## Finding the pressure that gives NaN3 (C2/m) a chosen band gap

We seek the pressure at which NaN3 (C2/m) has a band gap of 4.187 eV, to within 0.020 eV. The answer comes from PBEsol+D3(BJ) calculations run in GPAW 26.7.0. All calculations start from structures that had been relaxed with PBEsol. Calculations are available only at 0, 1.5, 3, 4.5 and 6 GPa.

The initial run is made at 0 GPa and gives 3.897 eV. The first run used an extreme setting, and its value was too low. Only settings on one side therefore remain. The next run uses 3 GPa. It gives 4.196 eV. This lies within the tolerance of the target, and the search ends. Between the runs, the value would equal 4.187 eV at roughly 2.91 GPa.